Which of 10 crystals that contain tellurium has a maximum zone-centre phonon frequency without LO shift of 152.7 cm⁻¹, within 5.0 cm⁻¹? The maximum zone-centre phonon frequency without LO shift is calculated with PET-OMat-S+D3(BJ) in UPET 0.3.1, one candidate at a time. The mean nearest-neighbour distance of each candidate is known from earlier calculations:

```
candidate            mean nearest-neighbour distance (Å)
YAgTeSe (R3m)                                       2.89
Mo2TeS3 (Cm)                                        2.45
Cd6TeS5 (P31m)                                      2.56
GaSbTeSe2 (R3m)                                     2.74
MgMnTe2 (P3m1)                                      2.72
InTe (R3m)                                          2.82
SnBi2Sb2Te7 (P-3m1)                                 3.07
Ga2In4TeSe5 (Cm)                                    2.60
Zn2TeSe (I-42d)                                     2.51
ScSb3Te2Se4 (Cm)                                    2.81
```

The mean nearest-neighbour distance serves as a guide here, since earlier results for crystals that contain tellurium show that a larger mean nearest-neighbour distance mostly comes with a lower maximum zone-centre phonon frequency without LO shift.

We start with GaSbTeSe2 and obtain 215.4 cm⁻¹. The result is above the target. We move to a larger mean nearest-neighbour distance and take YAgTeSe (2.89 Å), which gives 168.9 cm⁻¹. Above the target. Next is SnBi2Sb2Te7, whose mean nearest-neighbour distance is larger at 3.07 Å, with a result of 153.8 cm⁻¹. This crystal is the one sought, and the search ends here.